We search for the biaxial strain in the (0001) plane at which the band gap of Ge3N4 (P6_3/m) reaches 2.433 eV within 0.030 eV, computing each run with PBE in SIESTA. The crystal structures stem from an earlier relaxation with PBEsol. The setup permits runs at -1.5, -0.75, 0, +0.75 and +1.5 %. No intermediate or further settings enter the calculation.

The first run, at +1.5 %, gives 1.797 eV. The value from the first run is too low. That run used an extreme setting, so the search moves to the one side left open and tries +0.75 %. The result is 1.990 eV. Drawing a straight line through the last two results, we expect the target at about -0.97 %. The run at -0.75 %, the nearest setting, yields 2.325 eV. A straight line through the last two runs reaches the target at about -1.23 %. The nearest available setting is -1.5 %, and it gives 2.429 eV. That meets the tolerance, so no further run is needed.